### Crystals of space group I-4 that contain sulfur: search by band gap

We search 9 crystals of space group I-4 that contain sulfur for a band gap of 3.83 eV within 0.10 eV, running HSE06 in VASP for one candidate after another. Structure relaxation was done earlier, with PBEsol. For all candidates, the mean atomic mass is known in advance:

```
candidate   mean atomic mass (u)
BeTe4S                        92
LiZnPS4                       33
Ga2AgAuS4                     72
CdSO4                         35
MgAg2GeS4                     55
MgAg2SnS4                     61
AlGaCu2S4                     44
ZrHfTiSiS8                    50
MgAg2SiS4                     50
```

The choice of candidate follows a trend seen in earlier results for crystals of space group I-4 that contain sulfur: a higher mean atomic mass mostly comes with a smaller band gap.

For ZrHfTiSiS8, the first candidate, the calculated band gap is 1.29 eV. The value falls short. LiZnPS4, with a lower mean atomic mass of 33 u, is tried next and gives 3.79 eV. It is the crystal that was looked for, found after two runs.